**Target elastic constant C13 among crystals of space group P31m**

Candidates are taken from 12 crystals of space group P31m and calculated one by one with MACE at the MACE-MPA-0 level, until one has an elastic constant C13 within 3.00 GPa of 109.95 GPa.

Values of the volume per atom, known from earlier calculations, are:

\begin{tabular}{lr}
\hline
candidate & volume per atom (Å³) \\
\hline
Mg3Si2GeAs6 & 25.7 \\
Na2SO & 17.9 \\
In6As3P2N & 25.7 \\
Mg3Si2GeSb6 & 32.2 \\
Cd5CuO6 & 16.1 \\
NbAlN & 12.2 \\
In6P5N & 24.3 \\
Al5GaN6 & 10.8 \\
Mg3Si2GeN6 & 11.5 \\
Al2Ga3InP3N3 & 16.0 \\
ZrAlN & 13.4 \\
Mg3Si2GeP6 & 22.1 \\
\hline
\end{tabular}

Trend used for selection, valid for crystals of space group P31m: a larger volume per atom usually goes with a lower elastic constant C13, according to earlier results.

For In6As3P2N, the first candidate, the calculation gives 37.10 GPa. The value is too low. ZrAlN, whose volume per atom is smaller at 13.4 Å³, is calculated next and gives 109.18 GPa. This crystal is the one that was looked for.